The aim is the pressure at which Sn (I4_1/amd) has a lattice parameter c of 3.0679 Å, to within 0.0050 Å. Calculations use PET-MAD-S 1.6 in UPET 0.3.1. Runs are restricted to 0, 2, 4, 6 and 8 GPa, and the search is confined to these settings.

First, 0 GPa: the run gives 3.1943 Å. It is known that pressure usually shortens the lattice parameters. Because the current value is too high, the next run used 4 GPa and obtained 3.1121 Å.

Drawing a straight line through the last two results puts the target near 6.2 GPa. The run at 6 GPa, the nearest setting, gives 3.0818 Å. The result moved the right way, though not far enough. At 8 GPa, the next run gives 3.0562 Å. The search ends without a match. The target of 3.0679 Å lies between the results for 6 GPa and 8 GPa, which are adjacent settings, yet both miss the tolerance. Of the two, 8 GPa comes closest with 3.0562 Å. Linear interpolation puts the target near 7.1 GPa.